**Selecting a crystal from crystals that contain selenium by its minimum direct gap**

A minimum direct gap of 0.435 eV, within 0.040 eV, is the target. The 10 candidates are crystals that contain selenium, and each is calculated individually with PBE in VASP. The geometries used here come from an earlier relaxation with PBEsol. The following table lists the mean atomic mass, which is known for every candidate.

```
candidate          mean atomic mass (u)
ZnSe2 (Pa-3)                         74
HgPb3Te3Se (R3m)                    160
Zn6SeS5 (P-4m2)                      53
AlGaIn2Se6 (Cm)                      80
Zn5Te2Se2S (R3m)                     77
ZnSe (wurtzite)                      72
Mg3Cd3SeS5 (Pmm2)                    54
Pb5SeS4 (R-3m)                      124
CdPb6Se7 (R-3m)                     136
GePbSeS (Pmn2_1)                     98
```

The choice of candidates rests on earlier results for crystals that contain selenium. In these, the minimum direct gap is mostly smaller where the mean atomic mass is higher.

The first calculation is for ZnSe. It yields a minimum direct gap of 1.413 eV.

Since the result is too high, CdPb6Se7 is chosen next for its higher mean atomic mass of 136 u. It yields 0.321 eV.

A straight line through the last two points indicates a mean atomic mass of about 129 u, and Pb5SeS4, whose mean atomic mass of 124 u is the nearest among the rest, returns 0.281 eV.

The result for Pb5SeS4 runs against the expected trend. Thus the mean atomic mass is not the only factor. A result that is too low calls for a lower mean atomic mass. The candidate GePbSeS has 98 u. It yields 0.402 eV.

With this result, the target of 0.435 eV is met within the tolerance. The crystal sought has thus been found.